Setting pressure to reach a given mean nearest-neighbour distance in Al (fcc)

The pressure giving Al (fcc) a mean nearest-neighbour distance of 2.697 Å (within 0.007 Å) is sought. Each run uses PBE+D4 in VASP. Runs are available only at 0, 5, 10, 15 and 20 GPa.

Start at 0 GPa. Result: 2.817 Å. Because pressure usually brings the atoms closer together, a value that is too high calls for a step toward 5 GPa. Run at 5 GPa: 2.770 Å. From a linear fit to the last two runs, target near 12.8 GPa. Closest setting 15 GPa gives 2.700 Å. That meets the tolerance. No further runs needed.

Table of runs, in the sequence in which they were carried out:

\begin{tabular}{lr}
\hline
pressure (GPa) & mean nearest-neighbour distance (Å) \\
\hline
0 & 2.817 \\
5 & 2.770 \\
15 & 2.700 \\
\hline
\end{tabular}